# Share of Sb replaced by As needed for a given net spin moment per atom in MnSb (NiAs type)

For MnSb (NiAs type), the aim is to locate the share of Sb replaced by As at which the net spin moment per atom equals 1.599 μB within 0.010 μB. The runs below were done with PBEsol in FLEUR. The crystal structures used here had been relaxed beforehand with PBE. For this question the available runs cover 0, 25, 50, 75 and 100 % only.

The first run, at 75 %, gives 1.465 μB. The value lies below the target. With only one point it is unclear in which direction to move, so the next run is at 25 %. It gives 1.572 μB.

Still short of the target after a step in the right direction, the next run goes on to 0 % and gives 1.596 μB. With this the result falls inside the tolerance, so no further runs are needed.